The task: find, among 14 crystals that contain tungsten, a crystal whose density of states near the Fermi level comes within 0.007 states/eV per atom of 0.483 states/eV per atom. The unnamed code computes one candidate after the other with r2SCAN+D3(BJ)-ATM. Earlier calculations already give the mean nearest-neighbour distance of each candidate, listed below.

| candidate | structure | mean nearest-neighbour distance (Å) |
|---|---|---|
| TaWMo2P4 | Pmm2 | 2.4561 |
| WSiC2 | P3m1 | 1.9333 |
| MgPt2W | P4/mmm | 2.7656 |
| VWSeS3 | P3m1 | 2.4030 |
| TaWMo2As4 | Pmm2 | 2.5508 |
| NbW2CN2 | Cm | 2.1709 |
| HfWCN | P3m1 | 2.2088 |
| TaWTeS3 | P3m1 | 2.4922 |
| W2N3 | P6_3/mmc | 2.0457 |
| TaWS4 | Cm | 2.4211 |
| TaW2CN2 | Cm | 2.1808 |
| TaWMo2N4 | Pmm2 | 2.1654 |
| CuIrW2 | Pmm2 | 2.6876 |
| TiWSi2Ge2 | F222 | 2.5382 |

Earlier data on crystals that contain tungsten suggest that the mean nearest-neighbour distance and the density of states near the Fermi level rise together: a larger mean nearest-neighbour distance mostly comes with a higher density of states near the Fermi level. The choice of candidates follows this. The first candidate is TaWMo2P4, and its density of states near the Fermi level comes out at 0.417 states/eV per atom. Since the value lies below the target, we choose TaWMo2As4 for its larger mean nearest-neighbour distance, 2.5508 Å. Its result is 0.483 states/eV per atom. The result meets the target of 0.483 states/eV per atom, so this crystal is the answer.